**Which of the films with (001) faces has the wanted electron affinity**

The aim was to find, among 13 films with (001) faces, one whose electron affinity is 4.1 eV to within 0.1 eV, calculating candidates one after another with r2SCAN in VASP. From earlier calculations, the candidates have the following values of band gap.

```
candidate	crystal structure	film	band gap (eV)
LiScO2(001)	P4_12_12	8.2 Å	3.920
RuTe2(001)	Pa-3	6.4 Å	0.575
HfO2(001)	Pnma	9.8 Å	4.343
Sc2AlN3(001)	C2/m	17.7 Å	1.011
RuS2(001)	Pa-3	8.4 Å	1.068
PbSe(001)	rock salt	6.2 Å	1.683
Sb2O3(001)	Pccn	5.4 Å	0.817
CaBr2(001)	rutile	8.8 Å	5.031
Ag2CO3(001)	P2_1/m	9.8 Å	1.425
ZrTiO4(001)	C2/m	21.7 Å	3.035
NaMoF6(001)	Fm-3m	8.3 Å	0.548
NbNiO4(001)	P2/c	9.9 Å	0.534
PbS(001)	rock salt	14.9 Å	1.088
```

In earlier results for films with (001) faces, the electron affinity was mostly smaller where the band gap was larger. The search uses this as a guide. Starting with NbNiO4(001), we obtain 7.1 eV. Since the result is too high, we chose LiScO2(001), whose band gap is larger at 3.920 eV, and obtained 1.3 eV. This is too low, so we turned to a crystal with a smaller band gap: PbS(001), whose band gap is 1.088 eV, gives 3.3 eV. The result is under the target, so the next choice was NaMoF6(001), with its smaller band gap of 0.548 eV. It gives 5.6 eV. A straight line through the last two results puts the target at a band gap of about 0.900 eV. Of the remaining candidates, Sb2O3(001) (0.817 eV) comes nearest, and it gives 5.3 eV. This is too high, so we turned to a crystal with a larger band gap: RuS2(001), whose band gap is 1.068 eV, gives 4.0 eV. The result falls within the tolerance, so this is the crystal the search was looking for.